For Al3In2As4P (Imm2), the biaxial strain in the (001) plane is sought that gives a mean nearest-neighbour distance of 2.4975 Å, with a tolerance of 0.0010 Å. All runs use WC in SIESTA. The protocol allows calculations at 0, +1, +2 and +3 % and at no intermediate or further settings.

Run 1, at 0 %, gives 2.4890 Å. At this stage the result is too low, and stretching a crystal usually moves its atoms apart. Setting +2 % is therefore run next. It gives 2.5054 Å.

Estimate (straight line through the last two runs): about +1.0 %. Next run at +1 %, nearest available. Result: 2.4972 Å. The result agrees with the target of 2.4975 Å to within the tolerance, so the search is complete after three runs.

For reference, the complete set of runs is given below in the order of execution.

| strain (%) | mean nearest-neighbour distance (Å) |
|---|---|
| 0 | 2.4890 |
| 2 | 2.5054 |
| 1 | 2.4972 |